For LiCl (rock salt), the Young's modulus depends on the share of Cl replaced by I. Using PBEsol in Quantum ESPRESSO, we search for the share of Cl replaced by I that gives 53.4 GPa, within 2.0 GPa. Consider only 0, 25, 50, 75 and 100 %, since runs at any other setting are not possible here.

A first calculation at 75 % gives 38.6 GPa.

This is too low. One run does not show which direction raises the value, so a second run is made at 25 %. It gives 47.4 GPa.

The change was in the right direction but insufficient. Continuing to 0 % gives 58.1 GPa.

The target 53.4 GPa is bracketed by the adjacent settings 0 % and 25 %, but no setting gives a result within the tolerance. Of the two, 0 % is closer, at 58.1 GPa. A linear estimate places the target at about 11 %.